## A prescribed band gap for CaSiO3 (cubic perovskite) and the strain along [001] under uniaxial stress required to reach it

Calculations with WC, performed with ABINIT, are used to establish at which strain along [001] under uniaxial stress the band gap of CaSiO3 (cubic perovskite) comes to 4.009 eV within 0.010 eV. The settings open to calculation are restricted to -4.5, -3, -1.5 and 0 %.

A first calculation is made at 0 %, giving 3.937 eV.

A value that is too low was obtained in the first run, which used the end point of the range of settings. The remaining settings all lie on one side of it, and -1.5 % is taken next. It gives 4.005 eV. This value lies within the tolerance of the target, so the search is concluded after two runs.